### Locating a target minimum direct gap among crystals that contain magnesium

We want to find, among 11 crystals that contain magnesium, one whose minimum direct gap is 3.157 eV to within 0.100 eV. Each candidate is calculated in turn with PBEsol in Quantum ESPRESSO. These calculations start from structures previously relaxed with PBE.

The candidates and their known mean atomic mass are these:

\begin{tabular}{lrr}
\hline
candidate & structure & mean atomic mass (u) \\
\hline
MgZn2HgS4 & P3m1 & 60.5 \\
MgO & P6\_3/mmc & 20.2 \\
MgZnCdSe3 & P3m1 & 73.2 \\
CaMgZnN2 & P2/c & 31.6 \\
MgZnO2 & P4/mmm & 30.4 \\
Mg4HfSiO8 & C2/m & 30.8 \\
Mg4Se3S & Pm-3m & 45.8 \\
MgCd3Se2S2 & P3m1 & 72.9 \\
MgCO3 & R-3c & 16.9 \\
Mg2Zn3CdO6 & P3m1 & 37.8 \\
MgGeSn2O6 & R3 & 43.0 \\
\hline
\end{tabular}

In earlier results for crystals that contain magnesium, the mean atomic mass and the minimum direct gap mostly move in opposite directions, those with a higher mean atomic mass having a smaller minimum direct gap. We follow this trend in choosing.

Starting with MgGeSn2O6, we obtain 2.115 eV.

Being below the target, this points to a lower mean atomic mass, so we try MgZnO2 at 30.4 u. It yields 2.562 eV.

The value lies below the target, so the next candidate should have a lower mean atomic mass. We choose MgO (20.2 u) and obtain 3.186 eV.

This is the crystal that was sought, so the search ends here.